The question for NbAs (I4_1md) is this: at which biaxial strain in the (100) plane does its maximum zone-centre phonon frequency without LO shift come to 267.3 cm⁻¹, within 0.8 cm⁻¹? Calculations with r2SCAN in the unnamed plane-wave code will tell us. The calculations, however, can be carried out only at -2.4, -1.2, 0, +1.2 and +2.4 %, so any answer has to come from among these settings.

We begin at +1.2 %, where the calculation yields 264.5 cm⁻¹. This is too low, and a single run does not tell us which way to move, so we make a second run at +2.4 %. It gives 260.1 cm⁻¹. A straight line through the last two runs reaches the target at about +0.4 %. The nearest available setting is 0 %, which gives 267.8 cm⁻¹. The result therefore lies close enough to the target of 267.3 cm⁻¹, and we stop after three runs.